Question: which of these 13 films that contain titanium reaches a density of states near the Fermi level of 1.334 states/eV per atom, within 0.040 states/eV per atom? I answer it by calculating candidates one by one with PBE in Quantum ESPRESSO.

For each candidate I already know the mean nearest-neighbour distance from earlier calculations:

| candidate | crystal structure | film | mean nearest-neighbour distance (Å) |
|---|---|---|---|
| TiNbN2(11-20) | P3m1 | 9.6 Å | 1.9560 |
| TiPdGe(10-10) | P-62m | 3.8 Å | 2.5740 |
| TiAlNiRu(110) | P4mm | 4.3 Å | 2.4664 |
| TiCu2Mo(100) | Pmn2_1 | 4.4 Å | 2.4415 |
| Zr3Ti2C5(010) | C2/m | 6.9 Å | 2.2131 |
| HfTi4N5(001) | Immm | 22.9 Å | 2.0991 |
| ZrTiN2(010) | Pmmn | 6.7 Å | 2.1356 |
| TiMo(010) | Cmmm | 4.7 Å | 2.6388 |
| TiSi(100) | Cmmm | 10.9 Å | 2.6221 |
| ZrTi3N4(11-20) | R-3m | 4.6 Å | 2.0889 |
| TiNiWMo(110) | F-43m | 4.4 Å | 2.4927 |
| ZrTiN(010) | Cmmm | 15.4 Å | 2.1485 |
| Ti2C(001) | Fd-3m | 4.3 Å | 2.0928 |

In earlier results for films that contain titanium, the density of states near the Fermi level is mostly higher when the mean nearest-neighbour distance is larger. This tells me which candidate to try.

The first candidate is ZrTi3N4(11-20). Its density of states near the Fermi level is 0.527 states/eV per atom. The result is below the target. Next I try TiMo(010), whose mean nearest-neighbour distance is larger (2.6388 Å), and obtain 1.372 states/eV per atom. That matches the target of 1.334 states/eV per atom within the tolerance, so I stop here.